Among 13 crystals of space group Pmn2_1, which one has a minimum optical phonon frequency close to 82 cm⁻¹? We accept anything within 3 cm⁻¹. Each run is an r2SCAN calculation in the unnamed plane-wave code. From earlier calculations, we already know the volume per atom of each candidate. Here they are.

```
candidate,volume per atom (Å³)
ZnCdO2,13.73
Ga2PN,15.38
GaInP2,22.86
B2PN,8.66
LuHO2,10.87
HfTiNi2Sn2,17.96
ZnBeSe2,19.82
HgCdSe2,29.20
AlInP2,22.97
VWC,11.59
Zn2SeS,21.12
Ga2AsP,21.45
FePI,18.25
```

Earlier results give us a hint for crystals of space group Pmn2_1. Those with a larger volume per atom mostly have a lower minimum optical phonon frequency. We let this guide the choice.

The first candidate is LuHO2. Its minimum optical phonon frequency comes out at 86 cm⁻¹.

That is too high. So we want a crystal whose volume per atom is larger. We take VWC, with a volume per atom of 11.59 Å³. It gives 135 cm⁻¹.

The rule of thumb fails for VWC. Its result is further from the target. The volume per atom is only part of the picture. Since the value exceeds the target, the next candidate should have a larger volume per atom. The calculation for HfTiNi2Sn2, whose volume per atom is 17.96 Å³, gives 84 cm⁻¹.

This is close enough to 82 cm⁻¹. So this crystal is the one we wanted.